Determination of the strain along [100] under uniaxial stress that gives AlInAsP (Pmm2) a specified transverse strain

The search concerns AlInAsP (Pmm2) and asks which strain along [100] under uniaxial stress brings its transverse strain to −0.53 %, within 0.06 %. The answer is obtained from PBEsol calculations in VASP. Calculations are available only at -2, -1, +1 and +2 %.

A first calculation at −1 % yields 0.28 %. Because a crystal that is stretched in one direction usually shrinks across it, a value that is too high points to +1 % as the next setting. This run gives −0.28 %. A straight line through the two most recent results suggests the target near +1.9 %. The closest available setting is at +2 %, and there the value is −0.56 %. The result meets the target of −0.53 % within the tolerance, so the search stops after three runs.

The runs described above are listed below in the order in which they were carried out.

\begin{tabular}{lr}
\hline
strain (\%) & transverse strain (\%) \\
\hline
-1 & 0.28 \\
1 & -0.28 \\
2 & -0.56 \\
\hline
\end{tabular}